## Tuning the minimum direct gap of Si2GeN4 (Cc) by varying the strain along [010] under uniaxial stress

Goal: the strain along [010] under uniaxial stress at which Si2GeN4 (Cc) has a minimum direct gap of 3.42 eV, within 0.01 eV. Calculations with PBE in VASP. Choice of setting is restricted to -2.4, -1.6, -0.8 and 0 %.

Run 1, at 0 %, gives 3.32 eV. Value too low at the extreme setting of the first run. That leaves settings on one side only. Next: -0.8 %, giving 3.38 eV. A straight line through the last two results points to about -1.33 %. -1.6 % is the nearest setting and gives 3.42 eV. This is within tolerance, and the search ends after three runs.